The aim is the biaxial strain in the (100) plane at which ZrNbSiGe (Pmmm) has an in-plane stress of -1.600 GPa, to within 0.200 GPa. Calculations use PET-OMat-S in UPET. The available settings are -1, -0.5, +0.5 and +1 %. No other setting can be run.

First, +1 %: the run gives 1.690 GPa.
It is known that more stretching needs more tensile stress. Because the current value is too high, the next run used -0.5 % and obtained -0.782 GPa.
The last two runs, joined by a straight line, point to about -1.00 %. At -1 %, the nearest available setting, the result is -1.622 GPa.
This is within the tolerance. The search is complete after three runs.